The minimum direct gap of BPO4 (P3_121) is to be brought to 9.15 eV, within 0.01 eV. The required biaxial strain in the (0001) plane is found by runs with HSE06@PBE, done in GPAW. A separate method, PBEsol, was used earlier to relax the structures. No settings other than 0, +1, +2 and +3 % can be used for the runs.

The search is started at +2 %. The result is 9.24 eV. This result is too high. To find the direction, a second run is needed. At +1 %, it gives 9.32 eV. The target is placed at about +3.1 % by a straight line through the last two runs. The run at +3 %, the nearest setting, gives 9.15 eV. The result is close enough to 9.15 eV, and the search is complete.